**Lattice parameter c of BaCaSeO (P4/mmm) as a function of pressure**

This search looks for the pressure at which the lattice parameter c of BaCaSeO (P4/mmm) comes to 6.237 Å, to within 0.010 Å. PBE calculations, run in Quantum ESPRESSO. We can compute at 0, 1.5, 3 and 4.5 GPa, and at no setting in between.

At 0 GPa the result is 6.402 Å. As pressure usually shortens the lattice parameters, a value that is too high calls for a step toward 3 GPa. That run gives 6.237 Å. Close enough to the target of 6.237 Å. Search finished.